# Finding the strain along [010] under uniaxial stress that gives Nb2PtIrMo4 (Pm) a target uniaxial stress

This section finds the strain along [010] under uniaxial stress that gives Nb2PtIrMo4 (Pm) a uniaxial stress of -3.38 GPa. The tolerance is 0.70 GPa. LDA calculations in the unnamed code are used. Runs are possible only at -1.6, -0.8, +0.8 and +1.6 %.

A first calculation at -1.6 % yields -7.34 GPa.

The last result is too low, and more stretching needs more tensile stress. The next setting is -0.8 %. It yields -3.57 GPa. This is within the tolerance, so the search ends.